**Search for the biaxial strain in the (0001) plane at which LuGaO3 (P6_3/mmc) reaches a target maximum zone-centre phonon frequency without LO shift**

At which biaxial strain in the (0001) plane does the maximum zone-centre phonon frequency without LO shift of LuGaO3 (P6_3/mmc) reach 699.5 cm⁻¹, within 0.6 cm⁻¹? Calculations with PBEsol in VASP answer this. Runs are possible only at the following settings: -0.5, 0, +0.5 and +1 %.

At 0 % the result is 701.0 cm⁻¹. The result lies above the target, and a single run gives no direction. The run at +0.5 % gives 705.2 cm⁻¹. Moving the other way, to -0.5 %, gives 697.9 cm⁻¹. The search ends without a match. The results for -0.5 % and 0 %, which are neighbours, bracket 699.5 cm⁻¹, yet both fall outside the tolerance. The closest is 0 % at 701.0 cm⁻¹, and linear interpolation puts the target near -0.24 %.